Using PET-MAD-S 1.6 in UPET, we determine the pressure at which HgSiN2 (P3m1) attains a mean nearest-neighbour distance of 1.8267 Å, to within 0.0010 Å. We compute this quantity only at 0, 2.5, 5, 7.5 and 10 GPa.

The first run, at 2.5 GPa, gives 1.8430 Å. With the current value too high, we turn to 7.5 GPa, because pressure usually brings the atoms closer together. This run yields 1.8316 Å. From a linear estimate, the target lies at about 9.6 GPa. The nearest setting we can use is 10 GPa, and it yields 1.8263 Å. This result lies within the tolerance, and the search ends.

The table below lists all runs described above in the order in which we performed them.

| pressure (GPa) | mean nearest-neighbour distance (Å) |
|---|---|
| 2.5 | 1.8430 |
| 7.5 | 1.8316 |
| 10 | 1.8263 |